I searched for the strain along [1-100] under uniaxial stress at which the transverse strain of VAsBr (P3m1) comes to −0.254 %, with a tolerance of 0.040 %, running PBE+D3(BJ) in VASP. I can only run the calculations at -2, -1, +1 and +2 %, so the answer has to come from one of those settings.

I started at +2 % and got −0.364 %.

At this point the value is too low. Since a crystal that is stretched in one direction usually shrinks across it, I moved to −1 %, which gave 0.237 %.

From a linear estimate on the last two runs, the target should be at about +1.5 %. I went with +1 %, the nearest option, and it gives −0.232 %.

That meets the target within the tolerance, after three runs.

The table below lists all of these runs in the order I ran them.

```
strain (%)	transverse strain (%)
2	-0.364
-1	0.237
1	-0.232
```